Calculations with LDA in CP2K 2026.2 are made for one candidate at a time to find which of 14 crystals of space group R3m has a volume per atom of 28.00 Å³ to within 0.50 Å³. Candidates and their known mean atomic masses:

| candidate | mean atomic mass (u) |
|---|---|
| ZnTe2C | 83 |
| MoAsF | 63 |
| Al4GaSb5 | 79 |
| Si7Sn | 39 |
| Al3Ga2As2P3 | 46 |
| ScSbTe2Se | 100 |
| AlGaIn2P4 | 56 |
| ScBi2SbSe6 | 106 |
| Al2TeSe | 65 |
| AsP | 53 |
| In2Sb2Te3Se3 | 109 |
| Ga3B2P4N | 37 |
| Al2Ga2As3P | 56 |
| TiSn3Te4S4 | 87 |

In earlier results for crystals of space group R3m, mean atomic masses and volumes per atom mostly moved in the same direction: a higher mean atomic mass, a larger volume per atom. This trend guides the selection here.

Starting with Al3Ga2As2P3, the calculated volume per atom is 20.82 Å³.

This is too low, so a crystal with a higher mean atomic mass is next: ZnTe2C, with 83 u. It gives 21.01 Å³.

Too low. Moving to a higher mean atomic mass, In2Sb2Te3Se3 (109 u) is calculated and yields 27.61 Å³.

The value agrees with 28.00 Å³ within tolerance, which identifies this crystal as the one being searched for.